# Looking for a target electron affinity among films that contain sulfur

Which of these 9 films that contain sulfur reaches an electron affinity of 4.701 eV (within 0.050 eV)? We check one candidate after another with PBE+D4 calculations in CP2K 2026.2. The structures used here come from an earlier relaxation with PBE.

Earlier calculations give the band gap for each candidate:

| candidate | crystal structure | film | band gap (eV) |
|---|---|---|---|
| BaS2(010) | C2/c | 4.8 Å | 1.850 |
| Zn5Se3S2(100) | I-4m2 | 8.0 Å | 2.037 |
| Al2CS(11-20) | R-3m | 6.4 Å | 0.473 |
| Hg2SeS(11-20) | P3m1 | 8.7 Å | 0.911 |
| MgHg2SeS2(11-20) | P3m1 | 6.4 Å | 1.323 |
| Cd5Te2S3(100) | I-4m2 | 6.6 Å | 1.115 |
| CuInS2(110) | I-42d | 3.9 Å | 1.350 |
| ZnCdHg2S4(010) | Cm | 10.3 Å | 1.099 |
| CsRbGa2S4(100) | C2 | 14.1 Å | 2.605 |

Earlier results for films that contain sulfur show that those with a larger band gap mostly have a smaller electron affinity. We use that to pick the next candidate.

First up is CuInS2(110), with an electron affinity of 4.005 eV. That is too low, so we pick a crystal with a smaller band gap next: Hg2SeS(11-20), whose band gap is 0.911 eV. It gives 4.720 eV. The result falls inside the tolerance, so this crystal is the one we were after.